Task for Cd2GeSnO6 (R3): tune the pressure until the mean nearest-neighbour distance hits 1.971 Å, within 0.003 Å. All runs use PBE in VASP. The only settings we can calculate are 0, 4, 8, 12 and 16 GPa.

At 0 GPa the calculation returns 2.014 Å. We know that pressure usually brings the atoms closer together. With the value too high, the next setting is 4 GPa, and it returns 1.996 Å.

From the last two runs a straight line gives roughly 9.6 GPa. We take 8 GPa as the nearest setting. Result: 1.983 Å. A straight line through the last two runs reaches the target at about 11.7 GPa. The nearest available setting is 12 GPa, and it gives 1.971 Å. This is within the tolerance, so the search stops here.